### Determination of the share of F replaced by Cl at which AgF (rock salt) attains a prescribed density

The share of F replaced by Cl at which the density of AgF (rock salt) attains 6.219 g/cm³, to within 0.070 g/cm³, is to be determined. For this purpose, calculations are carried out with PBEsol using VASP. The settings open to calculation are restricted to 0, 33.3, 66.7 and 100 %.

A first calculation is made at 33.3 %, giving 6.661 g/cm³.

The result lies above the target, and one run does not indicate the direction of change. A second run is therefore made at 100 %, giving 5.900 g/cm³.

A linear estimate from the last two runs places the target at about 72 %. The run is therefore made at 66.7 %, the nearest available setting, and yields 6.234 g/cm³.

This is within the tolerance, and the search ends.